This section determines the isotropic strain at which BaS (rock salt) attains a minimum direct gap of 2.02 eV, with a tolerance of 0.02 eV. All runs use PBEsol in the unnamed code. The settings open to calculation are -3, -2.5, -2, -1.5, 0, +0.5, +1 and +3 %.

A first calculation at 0 % gives 2.13 eV. The first result is too high. A second run at -2.5 % is needed to see the trend, and it gives 1.92 eV. A linear estimate from the last two runs puts the target near -1.31 %. We run at -1.5 %, the closest available setting, and obtain 2.01 eV. This lies within the tolerance. The search ends here.